A density of 9.0 g/cm³, within 0.2 g/cm³, is sought among 14 crystals that contain niobium. For this purpose, the candidates are calculated individually with UPET at the PET-MAD-S 1.6 level. Known values of the mean atomic mass are collected for every candidate in the table below.

| candidate | structure | mean atomic mass (u) |
|---|---|---|
| HfNbN2 | Pmm2 | 74.9 |
| NbIr6Mo | P-6m2 | 167.8 |
| Nb4CN2 | I4/mmm | 58.8 |
| TaNbN2 | Cm | 75.5 |
| TaNbMo2As4 | Pm | 95.7 |
| Nb7V | I4/mmm | 87.7 |
| Nb2InC | P6_3/mmc | 78.2 |
| Nb2V2N5 | Cm | 39.7 |
| NbCo6W | P4/mmm | 78.8 |
| Ba2NbInO6 | P4/mmm | 57.8 |
| Hf3Ti2NbC6 | C2/m | 66.3 |
| TiNb4N5 | Immm | 49.0 |
| TaNbTe8 | P422 | 129.5 |
| TaNb4C3N2 | Amm2 | 61.7 |

Candidates were chosen with reference to earlier results for crystals that contain niobium, which show that a higher mean atomic mass mostly goes with a higher density.

Starting with Nb4CN2, a value of 8.0 g/cm³ is obtained.

This result is too low, so a crystal with a higher mean atomic mass is taken next: HfNbN2, with a mean atomic mass of 74.9 u. It gives 11.0 g/cm³.

A linear estimate from the two most recent results points to a mean atomic mass of about 64.2 u. The nearest remaining candidate is Hf3Ti2NbC6, with 66.3 u, for which 9.6 g/cm³ is obtained.

Assuming a linear relation between the last two points, the target corresponds to a mean atomic mass of roughly 62.6 u. Among the candidates left, TaNb4C3N2 is closest at 61.7 u, and it yields 9.0 g/cm³.

This crystal is thus the one sought, and no further candidates were calculated. In total, four runs were made.